For MoSiC2 (P-4m2), the pressure is adjusted until the maximum zone-centre phonon frequency without LO shift comes to 707.51 cm⁻¹, within 1.00 cm⁻¹. The maximum zone-centre phonon frequency without LO shift is calculated with r2SCAN in VASP. Runs are available only at 0, 2.5, 5 and 7.5 GPa.

At 5 GPa, the first run gives 721.92 cm⁻¹.

This lies above the target. A single run cannot show the trend, so the next run is at 0 GPa. The result is 707.64 cm⁻¹.

The search finished after two runs. The last result is within the tolerance.